# Identification of a crystal with a specified mean nearest-neighbour distance among crystals of two elements

The aim is to identify which of 10 crystals of two elements has a mean nearest-neighbour distance of 2.637 Å, within 0.030 Å. The mean nearest-neighbour distance is calculated for one candidate at a time with PBE in GPAW 26.7.0.

The table below lists the candidates together with their mean atomic mass, which is available beforehand.

| candidate | mean atomic mass (u) |
|---|---|
| HfO2 (P4_2/mnm) | 70 |
| TaW2 (I4/mmm) | 183 |
| SiO2 (I4/mmm) | 20 |
| ZrCo2 (cubic Laves) | 70 |
| Ru2Mo (C2/c) | 99 |
| HfS2 (I-42d) | 81 |
| V4C (Pm-3m) | 43 |
| ZrCd3 (Cu3Au type) | 107 |
| AuBi4 (Ccce) | 207 |
| NiMo (P4/mmm) | 77 |

Earlier results for crystals of two elements show that those with a higher mean atomic mass mostly have a larger mean nearest-neighbour distance. This is used to guide the choice of candidates. A first calculation for AuBi4 gave a mean nearest-neighbour distance of 2.980 Å. Since the value was above the target, TaW2 was tried next, with a lower mean atomic mass of 183 u. The result was 2.769 Å. As the last result is too high, Ru2Mo, with a lower mean atomic mass (99 u), was calculated next and gave 2.661 Å. The target of 2.637 Å is thereby met within the tolerance, and this crystal is identified as the one sought.